This section determines which biaxial strain in the (010) plane brings the in-plane stress of MgZnO2 (Cm) to -1.698 GPa within 0.200 GPa, using PBEsol in VASP 6.6.1. Calculations are available only at -1, -0.5, +0.5 and +1 %.

Beginning at -0.5 %, the calculation returns -0.831 GPa. So far the value is too high. It is known that more stretching needs more tensile stress. The next run accordingly used -1 % and obtained -1.615 GPa. The value falls within the tolerance, which ends the search after two runs.